## Searching crystals of space group P3m1 for a target isotopically pure lattice thermal conductivity at 300 K

Using VASP at the r2SCAN level, we looked for a crystal among 11 crystals of space group P3m1 whose isotopically pure lattice thermal conductivity at 300 K is 82 W/(m K), within 3 W/(m K), one calculation at a time.

Previous calculations provide the Debye temperature for every candidate, listed below.

| candidate | elastic Debye temperature (K) |
|---|---|
| AlIn2As3 | 286 |
| AlIn2Sb3 | 228 |
| Si5Ge | 583 |
| HgCdTe2 | 145 |
| Mg2SeS | 307 |
| Si5Sn | 493 |
| GaB2SbAs2 | 461 |
| GaAlN2 | 754 |
| Al2GaSbAs2 | 340 |
| AlGa2SbAs2 | 329 |
| In2AsP | 272 |

The choice is guided by earlier results for crystals of space group P3m1: in these, a higher Debye temperature usually comes with a higher isotopically pure lattice thermal conductivity at 300 K.

First up is AlIn2As3: its isotopically pure lattice thermal conductivity at 300 K comes out at 20 W/(m K). That is too low, so next is a crystal with a higher Debye temperature: Si5Sn, at 493 K. It gives 55 W/(m K). From the last two runs, a linear estimate points to a Debye temperature of about 653 K. Si5Ge, with 583 K, is closest among the rest and yields 84 W/(m K). This meets the target of 82 W/(m K), so it is the crystal in question.